The question is at which strain along [11-20] under uniaxial stress the volume per atom of Zn2CdSe3 (P3m1) equals 24.755 Å³, to within 0.007 Å³. It is answered by r2SCAN calculations carried out in VASP 6.6.1. Runs are available only at the following settings: 0, +0.5, +1 and +1.5 %.

Run 1, at 0 %: 24.703 Å³. Because stretching a crystal usually gives it more volume, and the value obtained so far is too low, the search moves to +1 %. This run gives 24.799 Å³. A straight line through the last two runs reaches the target at about +0.54 %. The nearest available setting is +0.5 %, which gives 24.751 Å³. The tolerance is met. No further runs are made.